# Selecting from crystals of space group I-4m2 that contain nitrogen by maximum zone-centre phonon frequency without LO shift

The search covers 11 crystals of space group I-4m2 that contain nitrogen, with a maximum zone-centre phonon frequency without LO shift of 523.17 cm⁻¹, within 50.00 cm⁻¹, as the aim. One candidate at a time is calculated with PET-MAD-S 1.6 in UPET. The candidates and their known mean atomic mass are these:

```
candidate	mean atomic mass (u)
YSc2InN4	43.7
Y2AlInN4	47.0
ZrHfNb2N4	63.9
Al2GaAsN2	37.8
HfBN2Cl	50.6
ZrSeSN2	46.1
TiBN2Cl	24.4
GaIn2As2N	77.2
ZrBN2Cl	33.1
CaMgHN	19.8
B3PN2	15.2
```

In crystals of space group I-4m2 that contain nitrogen, as earlier results show, the maximum zone-centre phonon frequency without LO shift mostly falls as the mean atomic mass rises, being lower where the mean atomic mass is higher, and the choice follows this.

The first candidate is B3PN2, with a maximum zone-centre phonon frequency without LO shift of 1051.22 cm⁻¹.

Too high. Moving to a higher mean atomic mass, the next candidate is ZrBN2Cl (33.1 u), which gives 1695.86 cm⁻¹.

For ZrBN2Cl, the result departs from the target despite the rule of thumb. The mean atomic mass is evidently not the only factor, and the search proceeds. Since the result lies above the target, the next candidate should have a higher mean atomic mass. The choice is GaIn2As2N (77.2 u), giving 422.10 cm⁻¹.

This result is too low, so a crystal with a lower mean atomic mass is taken next: ZrHfNb2N4, with a mean atomic mass of 63.9 u. It gives 502.29 cm⁻¹.

The result meets the target of 523.17 cm⁻¹ within the tolerance, so this is the crystal sought.